Calculations with PBE+D3(BJ) in GPAW, one candidate at a time, are to find which of 8 crystals of space group P-1 has a formation energy of −1.802 eV/atom within 0.050 eV/atom. The mean atomic mass of each candidate is already known and is listed below.

```
candidate      mean atomic mass (u)
LiAgAu2Br8                    95.67
LiAgAu2I8                    127.00
SbI3Cl2F6                     57.28
LiAgAu2Cl8                    66.03
BiPF10                        35.83
AgAsCl4                       54.10
HfTiCl8                       51.00
Sb4As4Te6Se5S                 98.96
```

For crystals of space group P-1, earlier results show that a higher mean atomic mass mostly goes with a higher formation energy, and this guides the choice. For BiPF10, the first candidate, the formation energy comes out as −2.108 eV/atom. This result is too low, so a crystal with a higher mean atomic mass is taken next: HfTiCl8, with a mean atomic mass of 51.00 u. It gives −1.818 eV/atom. This crystal matches the target, and the search ends here.